**Finding the biaxial strain in the (111) plane that sets the density of V3Si (Pm-3n)**

For V3Si (Pm-3n), the biaxial strain in the (111) plane is changed until the density is 5.818 g/cm³, within 0.010 g/cm³. All runs are done with PET-OMat-S in UPET 0.3.1. Only the values -3, -2, -1 and 0 % can be sampled in the calculations.

The starting point is -2 %. It gives 5.924 g/cm³. The value so far is too high. We know that stretching a crystal usually lowers its density. The next run therefore used 0 %. It gave 5.779 g/cm³. From a straight line through the last two points, the target lies at about -0.5 %. The run at -1 % gives 5.850 g/cm³. No setting meets the target. The settings -1 % and 0 % are neighbours, and the target of 5.818 g/cm³ lies between their results. Neither result is within the tolerance. The closest is -1 %, with 5.850 g/cm³. A straight line between the two results reaches the target at about -0.5 %.